To find out at which strain along [001] under uniaxial stress the volume per atom of GeSnSe2S2 (Pm) equals 22.398 Å³ to within 0.010 Å³, a series of PBE+D3(BJ) calculations was run in GPAW 26.7.0. Only the settings 0, +0.8, +1.6 and +2.4 % were available for the runs.

At +2.4 %, the first calculation gives 22.523 Å³. It is known that stretching a crystal usually gives it more volume. As the current value was too high, this pointed towards +1.6 %, and that run returned 22.460 Å³. A linear estimate from the last two runs puts the target near +0.81 %, so I chose the nearest available setting, +0.8 %, where the result is 22.395 Å³. As this falls within the allowed deviation from 22.398 Å³, the search stopped here, having taken three runs in total.